# Finding the biaxial strain in the (0001) plane at which GaP (R-3m) reaches a set mean nearest-neighbour distance

Target for GaP (R-3m): a mean nearest-neighbour distance of 2.293 Å, within 0.001 Å. I vary the biaxial strain in the (0001) plane and calculate each setting with PBEsol in VASP. Runs are possible at -1.5, -0.75, 0, +0.75 and +1.5 % only, so I have to work with those points.

First run at +1.5 %: 2.300 Å.
Stretching a crystal usually moves its atoms apart. With the current value too high, that points me to +0.75 %, and the run there gives 2.293 Å.
That is within the tolerance, so I stop here after two runs.